**Control of volume per atom in Li2TaNbO6 (C2) by strain along [010] under uniaxial stress**

At which strain along [010] under uniaxial stress does the volume per atom of Li2TaNbO6 (C2) reach 12.696 Å³, within 0.008 Å³? This is answered by calculations with MACE-MPA-0 in MACE. Calculations are available only at the following settings: 0, +0.5, +1 and +1.5 %.

Starting at 0 %, the calculation gives 12.643 Å³. Result so far: too low. Physical basis for the next step: stretching a crystal usually gives it more volume. Next setting: +1 %, giving 12.753 Å³.

A linear estimate gives about +0.48 %. The next run uses the nearest available setting, +0.5 %, and yields 12.698 Å³. This agrees with the target of 12.696 Å³ to within the tolerance, which ends the search after three runs.